Calculations with VASP 6.6.1 at the PBEsol level were used to find the strain along [001] under uniaxial stress for which the density of Co2Mo (cubic Laves) lies within 0.006 g/cm³ of 10.190 g/cm³. I could run the calculations only at the following settings: -0.75, 0, +0.75 and +1.5 %.

At +0.75 %, the first calculation yielded 10.178 g/cm³. The last result was too low, and because stretching a crystal usually lowers its density, the following run used −0.75 %. It returned 10.237 g/cm³. With the target bracketed by −0.75 % and +0.75 %, I chose 0 %, which lies in between, and obtained 10.208 g/cm³. This search found no suitable setting. For the neighbouring settings 0 % and +0.75 %, the results lie on either side of 10.190 g/cm³, each outside the tolerance. I take +0.75 %, at 10.178 g/cm³, as the closest, and linear interpolation suggests about +0.45 %.